This search goes through 12 crystals of space group R-3m that contain oxygen, one at a time, until one shows a minimum direct gap of 4.083 eV within 0.090 eV. Method: HSE06 in VASP. Geometries come from an earlier relaxation with PBE.

Known mean atomic mass of each candidate:

| candidate | mean atomic mass (u) |
|---|---|
| InAgO2 | 63.67 |
| Li2Co3SbO8 | 31.46 |
| Li2TaCo3O8 | 35.69 |
| Cs2Ga2SO3 | 60.67 |
| Cs2O | 93.94 |
| Cs2Sc2SO3 | 54.47 |
| AlAuO2 | 63.99 |
| BaNb2V2O11 | 37.56 |
| Cu3AgO2 | 55.08 |
| LiCoO2 | 24.47 |
| HfSiO4 | 45.10 |
| Li2NbCo3O8 | 29.40 |

Guide for the choice: in earlier results for crystals of space group R-3m that contain oxygen, mean atomic mass and minimum direct gap mostly move in opposite directions, a higher mean atomic mass with a smaller minimum direct gap. First candidate: HfSiO4, with a minimum direct gap of 5.326 eV. The value lies above the target. A higher mean atomic mass is called for, and AlAuO2, at 63.99 u, gives 2.807 eV. A straight line through the last two results puts the target at a mean atomic mass of about 54.42 u. Of those left, Cs2Sc2SO3 comes nearest (54.47 u) and gives 4.073 eV. Close enough to 4.083 eV, so this crystal is the one looked for.